**Searching crystals of four elements for a specified maximum zone-centre phonon frequency without LO shift**

The task is to find which of 15 crystals of four elements has a maximum zone-centre phonon frequency without LO shift of 570 cm⁻¹, within 20 cm⁻¹. The maximum zone-centre phonon frequency without LO shift is calculated for one candidate at a time with SevenNet-0 in SevenNet.

For each candidate, the mean atomic mass is known in advance. The values are as follows.

| candidate | structure | mean atomic mass (u) |
|---|---|---|
| AlGa2As2P | Pm | 57.87 |
| RuGePb2O6 | I4/m | 68.41 |
| BaSrIn2O5 | Cc | 59.40 |
| CrInCN | P4/mmm | 48.21 |
| TiAl2CoNi2 | P3m1 | 46.36 |
| ZrHfCr2W2 | Imm2 | 123.56 |
| CaTiO2F2 | R3m | 26.32 |
| Ge8Te3Se3S2 | Pmm2 | 79.05 |
| WGe2SnO8 | P2/m | 47.98 |
| Ca2AuBrO2 | R-3m | 64.84 |
| AlGaInAs3 | Cm | 72.72 |
| Co2Ni2RuSi10 | R-3m | 41.14 |
| MgZnFe2F10 | C2 | 27.95 |
| HfTiCO | P4/mmm | 63.59 |
| Sr2ZrTiO6 | Fm-3m | 41.03 |

Earlier results show that for crystals of four elements the maximum zone-centre phonon frequency without LO shift is mostly lower when the mean atomic mass is higher. The choice of candidates follows this trend. The search begins with WGe2SnO8, which gives 758 cm⁻¹. As the result lies above the target, AlGaInAs3 is chosen next for its higher mean atomic mass of 72.72 u. It yields 302 cm⁻¹. A straight line through the last two results places the target at a mean atomic mass of about 58.18 u. Of the remaining candidates, AlGa2As2P comes closest, at 57.87 u, and gives 355 cm⁻¹. With the value too low, the next choice is CrInCN, whose mean atomic mass of 48.21 u is lower. The calculation gives 556 cm⁻¹. The value is within the tolerance of the target, so this is the crystal that was looked for, and four runs were needed.